Which of 12 crystals that contain calcium has an effective hole mass of 2.10 mₑ, within 0.08 mₑ? The effective hole mass is calculated for one candidate at a time. The calculations use PBEsol in VASP.

We start from known values. Earlier calculations give the minimum direct gap of all candidates, listed here.

| candidate | minimum direct gap (eV) |
|---|---|
| CaTiPb2O6 (P4mm) | 1.78 |
| BaCaMg4P4 (P2/m) | 1.21 |
| CaCd2P2 (P-3m1) | 0.89 |
| CaHfO3 (P6_3/mmc) | 3.68 |
| Ca8MgCdSe10 (P3m1) | 1.23 |
| CaSiAs2 (I-42d) | 1.18 |
| CaCO3 (R-3c) | 5.10 |
| SrCaMg4Bi4 (P2/m) | 0.48 |
| SrCa2S3 (P-3m1) | 2.88 |
| CaSc2ZrO6 (R32) | 3.13 |
| CaHF (half-Heusler) | 4.94 |
| CaSe (CsCl type) | 0.62 |

The choice is guided by earlier results. In crystals that contain calcium, the minimum direct gap and the effective hole mass mostly rise together. A larger minimum direct gap points to a larger effective hole mass.

1. First comes CaCd2P2. Its result is 0.17 mₑ.
2. That is too low. So the next crystal should have a larger minimum direct gap. The choice is CaHF, with a minimum direct gap of 4.94 eV. It gives 2.12 mₑ.

This crystal meets the target of 2.10 mₑ. The search is complete.